For NbW2Mo2 (Fmm2), the aim was to find the biaxial strain in the (001) plane at which the in-plane stress reaches 3.271 GPa, to within 0.700 GPa. The calculations were made with MACE-MPA-0 in MACE. The calculations can only be carried out at -1.5, -0.75, +0.75 and +1.5 %, so the answer is limited to these settings.

A first run at +1.5 % gave a value of 6.362 GPa. It is known that more stretching needs more tensile stress. As the value was too high, the next run used +0.75 %, and the result was 3.339 GPa. As this is within the tolerance, no further runs were needed. The search took two runs in total.